### Screening crystals that contain hydrogen for a target band gap

We searched among 9 crystals that contain hydrogen for one with a band gap of 0.87 eV, within 0.20 eV, calculating the band gap with LDA in CP2K for one candidate at a time. The structures entering the calculations were taken from an earlier relaxation with PBE+D3(BJ). Each candidate's mean atomic mass was known beforehand and is given in the table below.

| candidate | mean atomic mass (u) |
|---|---|
| Mg2H2O3 (P-3m1) | 14.1 |
| InAgH4O4 (P2/m) | 29.1 |
| In2HSe2I (Pmm2) | 85.9 |
| La2HSe2I (Pmm2) | 93.9 |
| AgAsH4O4 (P2/m) | 25.1 |
| YAgH4O4 (P2/m) | 26.5 |
| AgSbH4O4 (P2/m) | 29.8 |
| ScHS2 (Cmc2_1) | 27.5 |
| Mg4H2O5 (P-3m1) | 16.3 |

Earlier results for crystals that contain hydrogen show that those with a higher mean atomic mass mostly have a smaller band gap, and this trend guided the choice among the candidates. The first candidate, In2HSe2I, gives a band gap of 0.00 eV. As the value lies below the target, the search continued with AgSbH4O4, which has a lower mean atomic mass of 29.8 u and gives 0.64 eV. The value falls short of the target, and we therefore selected AgAsH4O4, whose mean atomic mass of 25.1 u is lower. Its calculation gives 0.81 eV. This crystal is therefore the one sought, and the search ended after three runs.